Screening crystals of space group Cm by effective hole mass

The target is an effective hole mass of 0.94 mₑ, with a tolerance of 0.03 mₑ. We compute candidates from 12 crystals of space group Cm one after the other, using PBE+D3(BJ) in GPAW.

For each candidate, the minimum direct gap is known from earlier calculations. The table lists these values.

<table>
<tr><th>candidate</th><th>minimum direct gap (eV)</th></tr>
<tr><td>Bi4Te3S3</td><td>0.447</td></tr>
<tr><td>Bi2Sb2Te4SeS</td><td>0.296</td></tr>
<tr><td>ScSbTe2Se</td><td>0.456</td></tr>
<tr><td>MoTeSe</td><td>0.963</td></tr>
<tr><td>Ga2InSe2S</td><td>0.803</td></tr>
<tr><td>YBi2SbS6</td><td>1.137</td></tr>
<tr><td>Ga5In3TeSe7</td><td>0.480</td></tr>
<tr><td>In6Te3Se2S</td><td>0.764</td></tr>
<tr><td>WMo3S8</td><td>1.419</td></tr>
<tr><td>In4TeSeS2</td><td>0.501</td></tr>
<tr><td>Ga2In2Se3S</td><td>0.575</td></tr>
<tr><td>NbReWS6</td><td>1.005</td></tr>
</table>

The choice follows a trend seen in earlier results for crystals of space group Cm. Those with a larger minimum direct gap mostly also have a larger effective hole mass. Candidate one is NbReWS6, which yields 0.71 mₑ. Since the result is too low, we go to a larger minimum direct gap: YBi2SbS6, at 1.137 eV, gives 0.93 mₑ. The result lies within the tolerance. We take this crystal as the answer and end the search.